Using Quantum ESPRESSO 7.5 with PBE, we look for the biaxial strain in the (001) plane at which the density of In6PtGe2O9 (Fm-3m) comes to 7.20 g/cm³, to within 0.01 g/cm³. Sampling is restricted to 0, +0.5, +1 and +1.5 %, with nothing in between.

Starting at 0 % yields 7.29 g/cm³. The value so far is too high. Since stretching a crystal usually lowers its density, the next run moves to +1 %, which gives 7.23 g/cm³. Following a straight line through the last two runs leads to about +1.50 %. At +1.5 %, nearest to that, the result is 7.20 g/cm³. This falls within the tolerance, so the search for 7.20 g/cm³ ends with three runs.